Runs with MACE-MPA-0 in MACE are used to find the share of Si replaced by Sn at which Si5GeN8 (Pm) has a lattice parameter b of 2.945 Å, to within 0.020 Å. Calculations are available only at the following settings: 0, 20, 60, 80 and 100 %.

A first calculation at 100 % gives 3.398 Å. The first run was made at a setting at one end of the range, and its value was too high, so only settings on one side remain. The next run therefore uses 60 %, which gives 3.209 Å. Drawing a straight line through the last two results gives about 4 % for the target. The run is made at 0 %, the nearest available setting, and yields 2.951 Å. The result agrees with the target of 2.945 Å within the tolerance, so the search stops here.

The table below lists every run described above, in the order in which it was carried out.

```
share replaced (%),b (Å)
100,3.398
60,3.209
0,2.951
```